### Searching among crystals of the CsCl type for a target lattice parameter a

Using PBEsol in SIESTA 5.4.2, we calculate the lattice parameter a of 14 crystals of the CsCl type one by one until a value of 3.4563 Å, within 0.0200 Å, is found.

The table below lists the known mean atomic mass of every candidate.

```
candidate,mean atomic mass (u)
FeRu,78.5
CdAu,154.7
LiMg,15.6
NiPd,82.6
AlPd,66.7
FeRh,79.4
FeMo,75.9
LuHg,187.8
LuAu,186.0
VRu,76.0
InRh,108.9
ZrRu,96.1
ScNi,51.8
PdBi,157.7
```

For crystals of the CsCl type, earlier results indicate that the lattice parameter a is mostly larger when the mean atomic mass is higher. The search makes use of this.

The first candidate is ScNi, with a lattice parameter a of 3.1014 Å.

This is too low, so a crystal with a higher mean atomic mass comes next: PdBi, whose mean atomic mass is 157.7 u. It gives 3.4684 Å.

No further crystals need to be examined, since this one meets the target within the tolerance.